Target: a volume per atom of 23.328 Å³ for Zn2AlAgSe4 (I-42m), within 0.200 Å³. Setting to vary: share of Se replaced by S. Each value is calculated with PBEsol in the unnamed plane-wave code. Runs are possible only at 0, 25, 50, 75 and 100 %.

First run: 75 %. Result: 20.700 Å³. The value is too low. We do not yet know the direction, so we try 25 %. This gives 22.327 Å³. Right direction, too short a step. Next run: 0 %. Result: 23.200 Å³. This meets the target of 23.328 Å³. The search took three runs.